Search for a given density among crystals that contain lithium

Which of 12 crystals that contain lithium has a density of 5.4 g/cm³, within a tolerance of 0.2 g/cm³? To answer this, the density is computed for each candidate in turn with revPBE in SIESTA. The mean atomic mass of each candidate is already known and is listed in the following table.

```
candidate   structure  mean atomic mass (u)
LiZn        CsCl type                  36.2
LiCd3        P6_3/mmc                  86.0
Li3Hg           Fm-3m                  55.4
NaLiS2           P3m1                  23.5
NaLiTaNbO6         R3                  40.0
RbLiTa2O6        Amm2                  55.0
LiAg        CsCl type                  57.4
Li2HfWO6         P4/m                  47.2
LiY3Cd2Pd2       R-3m                  88.9
LiAg3        P6_3/mmc                  82.6
LiNbO3            R-3                  29.6
Li2ScAlO4       P-3m1                  18.7
```

Earlier results for crystals that contain lithium show that those with a higher mean atomic mass mostly have a higher density, and this tendency guides the choice of candidates. The search begins with RbLiTa2O6, for which the calculation gives 6.9 g/cm³. This result is too high, so a crystal with a lower mean atomic mass is taken next: LiZn, whose mean atomic mass is 36.2 u. It gives 4.1 g/cm³. A linear estimate from the last two results puts the target near a mean atomic mass of 44.9 u. Of the candidates still available, Li2HfWO6, at 47.2 u, is closest, and its calculation yields 6.6 g/cm³. A linear estimate based on the last two calculations gives a mean atomic mass of approximately 41.9 u. The search continues with NaLiTaNbO6, whose mean atomic mass of 40.0 u is the nearest available, and obtains 5.5 g/cm³. The result matches the target of 5.4 g/cm³, so this crystal is the one sought, found after four runs.